At which pressure does HfCd4SnO8 (P2/m) have a minimum direct gap of 0.98 eV? A deviation of up to 0.01 eV is accepted. The search uses PBE calculations run in VASP. The set of accessible settings is limited to 0, 2.5, 5 and 7.5 GPa.

The first run is made at 0 GPa. It gives 0.87 eV.

Run 1 used the outermost setting. The value was below the target. Settings past this end do not exist. The search therefore continues inward with 2.5 GPa. This run gives 0.94 eV.

A straight line through the last two runs reaches the target at about 3.9 GPa. The nearest available setting is 5 GPa. It gives 1.00 eV.

The search ends without a match. The target, 0.98 eV, falls between the results for 2.5 GPa and 5 GPa. These two settings are adjacent. Neither lies within the tolerance. The best result is 1.00 eV, obtained with 5 GPa. Interpolating linearly gives about 4.2 GPa.

All runs from this protocol are collected in the following table. They appear in the order of execution.

| pressure (GPa) | minimum direct gap (eV) |
|---|---|
| 0 | 0.87 |
| 2.5 | 0.94 |
| 5 | 1.00 |